A Debye temperature of 424.6 K, within 20.0 K, is sought among 14 crystals that contain tantalum. The Debye temperature of each candidate is obtained separately from a PET-OMAD-S calculation in UPET. The table below lists the volume per atom for each candidate, taken from earlier calculations.

\begin{tabular}{lrr}
\hline
candidate & structure & volume per atom (Å³) \\
\hline
Ta2Zn3CdN6 & C2 & 11.9 \\
HfTaNb4N6 & Amm2 & 10.6 \\
Ta2NbCN2 & P-6m2 & 10.9 \\
TaNbBi2 & Pc & 22.4 \\
Ta3Nb3P4N2 & C2 & 14.0 \\
Ta3VN4 & P-6m2 & 10.1 \\
TaVN & P3m1 & 11.7 \\
YTaSe4 & P2/c & 24.2 \\
TaNbAs2 & R-3m & 17.8 \\
TaC & zinc blende & 13.8 \\
TaAl3 & I4/mmm & 15.6 \\
TiTaAl2 & Pmmm & 16.0 \\
TaNb4CN4 & Amm2 & 10.8 \\
TiTa2W3 & P2/m & 16.2 \\
\hline
\end{tabular}

Earlier results for crystals that contain tantalum point to a tendency for the Debye temperature to be lower when the volume per atom is larger, and the search makes use of this.

The first candidate is TiTa2W3, with a calculated Debye temperature of 242.1 K.

To bring the result up, a crystal with a smaller volume per atom is needed, and TaNb4CN4, with a volume per atom of 10.8 Å³, gives 652.7 K.

The last two results, taken on a straight line, point to a volume per atom of about 13.8 Å³, so TaC is chosen, whose volume per atom of 13.8 Å³ is closest among those left. It gives 347.8 K.

The value is too low, which points to a smaller volume per atom. The next choice, TaVN at 11.7 Å³, yields 419.7 K.

This result lies within the tolerance, and the crystal is the one sought.